Selection from crystals that contain lead by minimum direct gap

For 11 crystals that contain lead, the aim was to find one with a minimum direct gap of 1.0 eV, within 0.2 eV. The minimum direct gap was obtained one candidate at a time, with HSE06@PBE in GPAW. The calculations were done on structures that had previously been relaxed with PBEsol. The candidates are listed below together with their mean atomic mass, known from before.

| candidate | mean atomic mass (u) |
|---|---|
| Ba2ZrPbO6 (Fm-3m) | 66.9 |
| Cs2PbSe3 (C2/m) | 118.3 |
| Rb2PbO2 (P2_12_12_1) | 82.0 |
| Ge3PbSe4 (Cm) | 92.6 |
| BaZrHfPbO6 (I-4) | 71.0 |
| Pb7Te2S5 (C2/m) | 133.3 |
| CaMoPb2O6 (Fm-3m) | 64.6 |
| Li2PbO2 (P2_12_12_1) | 50.6 |
| CaZr2PbO6 (R3m) | 52.6 |
| CdPbSe2 (Pmn2_1) | 119.4 |
| HgPbSeS (P3m1) | 129.7 |

For crystals that contain lead, a higher mean atomic mass has been found in earlier results to go mostly with a smaller minimum direct gap. The choice was guided by this.

A value of 3.5 eV was obtained for CaMoPb2O6, the first candidate. Too high a result was obtained, and the next candidate, Cs2PbSe3, was picked for its higher mean atomic mass of 118.3 u. Its result is 1.7 eV. By a linear estimate through the last two results, the target lies at a mean atomic mass of about 139.2 u. Among the remaining candidates, Pb7Te2S5 is closest, at 133.3 u, and gave 0.6 eV. A straight line through the last two results puts the target at a mean atomic mass of about 127.8 u. Of the candidates left, HgPbSeS comes nearest (129.7 u), and it gave 1.3 eV. No crystal meeting the criteria was identified in four runs. A mean atomic mass in the range 129.7 u to 133.3 u is indicated by the results and by the rule used for the search, but no candidate that has not yet been tried lies in that range. The best result, 1.3 eV, was obtained for HgPbSeS.